## Volume per atom of WMo4 (Fmmm) as a function of biaxial strain in the (001) plane

At which biaxial strain in the (001) plane does the volume per atom of WMo4 (Fmmm) reach 16.25 Å³, within 0.03 Å³? Calculations with PBE in VASP are used to find out. The available settings are limited to -1, 0, +1 and +2 %.

At −1 %, the first result is 15.71 Å³. So far the result is too low, and stretching a crystal usually gives it more volume. That points to 0 %, and the run there gives 15.88 Å³.

The last two runs, joined by a straight line, suggest about +2.2 %. At +2 %, the nearest setting on offer, the result is 16.24 Å³. That falls within tolerance, which finishes the search in three runs.